# Candidates among crystals of two elements with a prescribed maximum zone-centre phonon frequency without LO shift

Among 13 crystals of two elements, a crystal with a maximum zone-centre phonon frequency without LO shift of 649.74 cm⁻¹, within 20.00 cm⁻¹, is sought. Calculations with PBE in VASP are carried out for one candidate after another.

The mean atomic mass of each candidate is already known and is listed below.

```
candidate           mean atomic mass (u)
LaBi (rock salt)                  173.94
LiGa3 (Cu3Au type)                 54.03
Li3N (P6/mmm)                       8.71
SiO2 (R32)                         20.03
MgF2 (Pbcn)                        20.77
BaS2 (I4/mmm)                      67.15
VNi2 (I4/mmm)                      56.11
SrF2 (Pnma)                        41.87
AgI (zinc blende)                 117.39
TaSi2 (I4/mmm)                     79.04
TiTa (Cmmm)                       114.41
TaW2 (P-3m1)                      182.88
Ga2O3 (R-3c)                       37.49
```

Among crystals of two elements, a higher mean atomic mass has mostly been found together with a lower maximum zone-centre phonon frequency without LO shift in earlier results, and the selection was guided accordingly.

The calculation for the first candidate, LaBi, yields 101.52 cm⁻¹. A crystal with a lower mean atomic mass is required, as the last value is too low. BaS2, whose mean atomic mass is 67.15 u, yields 475.68 cm⁻¹. A straight line through the last two results puts the target at a mean atomic mass of about 17.47 u. Of the remaining candidates, SiO2 comes closest (20.03 u), and it gives 1122.49 cm⁻¹. The straight line through the two latest results indicates a mean atomic mass of about 54.47 u. Among those left, LiGa3, at 54.03 u, is nearest. It yields 295.55 cm⁻¹. A straight line through the last two results puts the target at a mean atomic mass of about 39.47 u. Of the remaining candidates, Ga2O3 comes closest with 37.49 u, and it gives 642.84 cm⁻¹. The target of 649.74 cm⁻¹ is matched within the tolerance by this crystal, and the search was closed after five runs.